### Search over biaxial strain in the (001) plane for a chosen in-plane stress of FePS3 (C2/m)

The in-plane stress of FePS3 (C2/m) depends on the biaxial strain in the (001) plane. The aim is a value of 3.374 GPa, within 0.400 GPa. The runs use optB88-vdW in SIESTA 5.4.2. Calculations are available only at -2.4, -1.2, +1.2 and +2.4 %.

The first run is at -2.4 %. It gives -3.947 GPa. A result that is too low calls for a change of setting. The change is chosen because more stretching needs more tensile stress. -1.2 % is taken next. It yields -1.909 GPa. A linear estimate from the last two runs puts the target near +1.9 %. The closest setting that can be used is +2.4 %. The run there gives 3.345 GPa. The result matches the target of 3.374 GPa within the tolerance. No further run is needed.